At which pressure does the Fermi velocity of PtBi (NiAs type) come to 9.009 ×10⁵ m/s, within 0.007 ×10⁵ m/s? Calculations with PBEsol in Quantum ESPRESSO are used to answer this. Runs are possible at 0, 1.5, 3 and 4.5 GPa only, so the answer has to be one of these settings.

Starting at 0 GPa, the calculation gives 8.958 ×10⁵ m/s. A value below the target came from the very first run, which used an extreme setting. Only the settings on the opposite side are left, and 3 GPa is tried next, giving 9.054 ×10⁵ m/s. Drawing a straight line through the last two results puts the target at about 1.6 GPa. Of the available settings, 1.5 GPa is nearest, and it gives 9.008 ×10⁵ m/s. This is within the tolerance, and the search ends after three runs.

Below, the runs are collected in the order in which they were performed.

```
pressure (GPa),mean Fermi velocity (×10⁵ m/s)
0,8.958
3,9.054
1.5,9.008
```